Using HSE06@PBE in GPAW, we look for the pressure that brings the band gap of Sr2ZrHfO6 (P4/mmm) to 5.43 eV, with a tolerance of 0.01 eV. All calculations start from crystal structures relaxed with r2SCAN. The available settings are limited to 0, 4, 8 and 16 GPa.

We start at 0 GPa and get 5.34 eV. The value from the first run, made at one end of the range of settings, is too low. The remaining candidates all lie on one side of it. Taking 8 GPa next, we get 5.43 eV. The result falls within the tolerance, so the search is finished after two runs.